## Reaching a target minimum direct gap in H5SeC9ClO (P-1) by adjusting the pressure

Which pressure gives H5SeC9ClO (P-1) a minimum direct gap of 1.01 eV, within 0.01 eV? Calculations with LDA, carried out in CP2K, settle this. The geometries used here come from an earlier relaxation with r2SCAN+D3(BJ). Calculations are available only at 0, 1, 2 and 4 GPa.

The initial run is made at 4 GPa and gives 0.93 eV. The opening run, at an outermost setting, returned a value below the target. All remaining candidates lie on one side of it. The search continues with 2 GPa, which gives 1.01 eV. This lies within the tolerance of the target, and the search ends.